**A crystal with the wanted formation energy among crystals that contain bismuth**

The task is to find, among 9 crystals that contain bismuth, one with a formation energy of -1.9885 eV/atom within 0.1000 eV/atom. The formation energy is calculated with SevenNet-l3i5 in SevenNet, candidate by candidate. Known mean atomic masses of the candidates:

```
candidate           mean atomic mass (u)
Sc6BiSb (P-6m2)                    75.06
CoPdBiAs (Pmm2)                   112.31
DyBi2ClO4 (P4/mmm)                 84.99
Y3BiSe2O4 (Amm2)                   69.76
GeBiSbS4 (I-4m2)                   75.94
Ba2BiSbO6 (C2/m)                   70.14
LaScAlBiO6 (R3)                    51.58
Sc2TiBiO6 (R3)                     44.28
GaPb2BiO6 (Fm-3m)                  78.91
```

In earlier results for crystals that contain bismuth, the formation energy is mostly higher where the mean atomic mass is higher. This is used to pick candidates.

Starting with GaPb2BiO6, we obtain a formation energy of -1.0859 eV/atom.

The result is above the target, so the next candidate has a lower mean atomic mass. Ba2BiSbO6, at 70.14 u, gives -2.0436 eV/atom.

The target of -1.9885 eV/atom is met, and the search ends with this crystal.